For AlGaCO (P3m1), the pressure is varied until the mean nearest-neighbour distance comes within 0.0030 Å of 1.8939 Å. All runs use PET-OMat-S in UPET. The settings that can be computed are 0, 5, 10, 15 and 20 GPa.

The first run, at 0 GPa, gives 1.9272 Å. So far the result is too high. Since pressure usually brings the atoms closer together, the search moves to 10 GPa. The value there is 1.8935 Å. That is within the allowed distance from 1.8939 Å. The search is complete. Interpolating between runs gives about 9.88 GPa for exactly 1.8939 Å.